### Finding a crystal with a set band gap among crystals that contain arsenic

We searched 8 crystals that contain arsenic for a band gap of 0.7 eV within 0.1 eV, running PBE+D3(BJ) in ABINIT 10.8.3 on one candidate at a time. The structures had been relaxed beforehand with PBE. For guidance, the mean atomic mass was already available for every candidate, as listed.

```
candidate    structure  mean atomic mass (u)
Al3Sb2As          Imm2                  66.6
Sr4As2O         I4/mmm                  73.8
CaCd2As2         P-3m1                  82.9
In2AsP             R3m                  83.9
Ga2AsP             R3m                  61.3
Ca2Mg4Bi3As         Cm                  87.9
Al2AsP             R3m                  40.0
In4SbAs2P         Pmm2                  95.2
```

The choice was guided by earlier results for crystals that contain arsenic: a higher mean atomic mass mostly went with a smaller band gap.

For the first candidate, Al2AsP, the band gap came out as 1.4 eV.

Too high: the next choice was Ga2AsP, whose mean atomic mass was higher at 61.3 u. The result was 0.7 eV.

It met the target of 0.7 eV, so no further crystals were examined.